Find the biaxial strain in the (0001) plane for which the volume per atom of NbBiSe4 (P-6m2) equals 22.8 Å³, within 0.1 Å³. The calculations use PBE+D3(BJ) and run in GPAW. A calculation is possible at -3.6, -2.4, -1.2 and 0 %, but at no other setting.

Start with 0 %. The calculation returns 23.9 Å³. The value so far is too high. We know that stretching a crystal usually gives it more volume. So the next setting is −1.2 %, on the side this points to. It gives 23.6 Å³. A straight line through the last two runs reaches the target at about −4.4 %. The nearest setting available is −3.6 %. It gives 22.8 Å³. This meets the target of 22.8 Å³ within the tolerance. The search took three runs.